Which of 10 crystals of three elements has a minimum direct gap of 2.3 eV, within 0.1 eV? The minimum direct gap is calculated for one candidate at a time with r2SCAN0 in VASP 6.6.1. The structures used here had been relaxed beforehand with a different method, rev-vdW-DF2.

Known values of the mean atomic mass for the candidates are as follows.

| candidate | structure | mean atomic mass (u) |
|---|---|---|
| GeSn3O4 | Cm | 61.59 |
| Ge2SeS | Pmn2_1 | 64.07 |
| CdSn3O4 | Cm | 66.57 |
| Ga2NCl | P-6m2 | 47.23 |
| MnPO3 | C2/m | 26.78 |
| MnPS3 | C2/m | 36.42 |
| MnPSe3 | C2/m | 64.56 |
| Pb2SeS | Pmn2_1 | 131.36 |
| AlBN2 | Amm2 | 16.45 |
| Sn3PbO4 | Cm | 78.42 |

A guide for the search comes from earlier results for crystals of three elements. Within this group, a higher mean atomic mass mostly goes with a smaller minimum direct gap. Ge2SeS is calculated first, and its minimum direct gap is 2.6 eV. The value is too high. We move to a higher mean atomic mass and take CdSn3O4 (66.57 u), which gives 2.4 eV. That is within the tolerance, so this is the crystal the search was meant to find.